Among 9 crystals of space group P-3m1, we want the one whose minimum direct gap lies within 0.070 eV of 0.459 eV. We calculate the minimum direct gap for one candidate at a time with PBE, using the unnamed plane-wave code.

The candidates and their known mean atomic mass are listed below.

\begin{tabular}{lr}
\hline
candidate & mean atomic mass (u) \\
\hline
ScGaAu2S4 & 79.61 \\
BaSr2Sn3O9 & 54.18 \\
ZnSnPb4Te6 & 148.21 \\
BaSr2Ti3O9 & 40.01 \\
BaSr2MgSn2O8 & 50.16 \\
LaLuAl2O6 & 46.38 \\
HgSnPb4Te6 & 159.47 \\
Mg2SnSe3 & 67.37 \\
CdSnPb4Te6 & 152.13 \\
\hline
\end{tabular}

We rely on a trend seen earlier for crystals of space group P-3m1: where the mean atomic mass is higher, the minimum direct gap is mostly smaller. This helps decide which candidate comes next.

We start with BaSr2MgSn2O8. It gives 2.221 eV. Since the value is too high, the next choice is ZnSnPb4Te6, whose mean atomic mass of 148.21 u is higher. It yields 0.495 eV. This crystal meets the target of 0.459 eV within the tolerance, so it is the one we were looking for, found after two runs.